The question here is at which biaxial strain in the (110) plane the density of TiCu (P4/nmm) reaches 6.444 g/cm³, within 0.030 g/cm³. Calculations with PBEsol in the unnamed code answer it. One thing to be aware of is that the setting cannot be varied freely. Runs are possible at -3, -1.5, 0, +1.5 and +3 % and at no other values.

At 0 %, the starting point, the result is 6.694 g/cm³.
The current result is too high, and stretching a crystal usually lowers its density. Putting those two together, the next setting to try was +1.5 %. It gave 6.572 g/cm³.
A linear estimate from the last two runs suggests +3.1 %. I ran the nearest available setting, +3 %, and got 6.450 g/cm³.
That is close enough to 6.444 g/cm³, so no further runs were needed.

So you can follow the steps, I have put all the runs in a table in the order they were made.

```
strain (%)  density (g/cm³)
0                     6.694
1.5                   6.572
3                     6.450
```